This section traces a search for the pressure at which the density of Ti2GeC (P6_3/mmc) equals 6.046 g/cm³, within 0.020 g/cm³, based on PBEsol calculations performed in Quantum ESPRESSO 7.5. It should be kept in mind that the calculations were restricted to 0, 3, 6, 9 and 12 GPa.

Starting at 0 GPa, the result is 5.758 g/cm³.

The current value is too low, and the physics offers a clear guide here: pressure raises the density. Following this, the search turns to 6 GPa, where the value is 5.952 g/cm³.

The last two runs, joined by a straight line, point to roughly 8.9 GPa. At 9 GPa, the closest setting available, the value is 6.042 g/cm³.

This meets the target of 6.046 g/cm³ within the tolerance, which concludes the search after three runs.